## Locating a wanted effective electron mass among crystals that contain germanium

Which of 14 crystals that contain germanium reaches an effective electron mass of 0.68 mₑ, within 0.02 mₑ? To answer this, the effective electron mass is calculated with GLLB-SC in GPAW 26.7.0, one candidate after another. The geometries were not relaxed anew here, but taken from an earlier relaxation with PBEsol.

For each of the candidates, the band gap is known from previous calculations, as summarised in the table that follows.

```
candidate	structure	band gap (eV)
ZrHfGeSnO8	Pm	4.322
Ge3Sn3N8	R-3m	1.899
TiGe2O6	C2	6.996
MgCdGe2P4	I-4	2.353
Ca3Ga3Ge2SnH3	R3	0.987
Mg4SiGeSn2N8	P1	3.539
Si3GeO8	P-4	8.901
HfGeO4	I4_1/a	7.024
GeC	zinc blende	2.657
GeSnTeS	R3m	0.372
Si3GeO8	Pmmm	6.456
GeSn2N4	Pm	1.654
Hf2Si2GeSnN8	Pm	3.165
SiGeO4	Cmmm	5.364
```

The choice of candidates is guided by earlier results for crystals that contain germanium, in which the effective electron mass is mostly larger where the band gap is larger. For the first candidate, ZrHfGeSnO8, the result is 0.44 mₑ. With the value too low, the next choice is Si3GeO8 (Pmmm), which has a larger band gap of 6.456 eV and gives 0.48 mₑ. The result lies below the target, so the next candidate should have a larger band gap. This is Si3GeO8 (P-4), whose band gap is 8.901 eV, and it yields 0.68 mₑ. The calculation for Si3GeO8 (P-4) gives 0.68 mₑ, close enough to 0.68 mₑ, and the search therefore stops after three runs.